The aim is to locate the strain along the line at right angles to a shortest lattice vector under uniaxial stress for which the electron affinity of BiSbTe2Se (single layer) comes to 4.44 eV within 0.02 eV, using r2SCAN in GPAW. We can run the calculation at 0, +1.5, +3 and +4.5 % and at no other setting.

Starting at +4.5 %, the calculation yields 4.82 eV. The first run used the setting at the very end of the range, and its result was too high, so the search continued with the settings on the only side left, beginning with +1.5 %. It gave 4.55 eV.

Drawing a straight line through the two most recent points puts the target near +0.3 %, so the next run is at 0 %, the closest setting available, and it yields 4.44 eV. That falls within the tolerance, so no further runs are needed.